Among 12 crystals that contain sodium, a crystal with a Debye temperature of 220 K within 20 K is sought. The candidates are calculated one after another with PBE in SIESTA.

The mean nearest-neighbour distance of each candidate, known from earlier calculations, is listed in the following table.

```
candidate     structure  mean nearest-neighbour distance (Å)
NaLiTa2O4         P-3m1                                 2.18
KNa3I4            Pm-3m                                 3.34
Na2O       antifluorite                                 2.44
Na6ZnCd2           C2/m                                 3.02
NaSnP            P6_3mc                                 2.76
NaF           rock salt                                 2.36
NaZnP            P4/nmm                                 2.67
NaLiNb2O4         P-3m1                                 2.18
NaCdP            P6_3mc                                 2.66
Na3LiH4           Pm-3m                                 2.34
Na3SbSe4          I-43m                                 2.77
NaAsF6            Fm-3m                                 1.85
```

Among crystals that contain sodium, a larger mean nearest-neighbour distance has been found in earlier results to go mostly with a lower Debye temperature, and the selection was guided accordingly. The first crystal examined is Na6ZnCd2, and its Debye temperature is 166 K. The result lies below the target. Accordingly, Na3SbSe4, whose mean nearest-neighbour distance of 2.77 Å is smaller, is calculated next and gives 159 K. The result for Na3SbSe4 moved away from the target, contrary to the rule of thumb, so the mean nearest-neighbour distance alone does not decide the outcome. The search is nevertheless continued. To raise the result, a crystal with a smaller mean nearest-neighbour distance is selected: NaCdP (2.66 Å). Its calculation yields 215 K. This crystal is therefore the one that was sought, and the search was concluded after three runs.